Which pressure gives AlIr (CsCl type) a mean nearest-neighbour distance of 2.5810 Å, to within 0.0020 Å? We find out by calculating with PBEsol in VASP. The settings we can actually compute are 0, 2.5, 5 and 10 GPa, and that is the full list.

At 0 GPa, our first calculation gives 2.5899 Å. Right now we are too high. Here the physics helps: pressure usually brings the atoms closer together. That points us to 2.5 GPa, which gives 2.5814 Å. We are within the tolerance now, so we can stop. In total it takes two runs.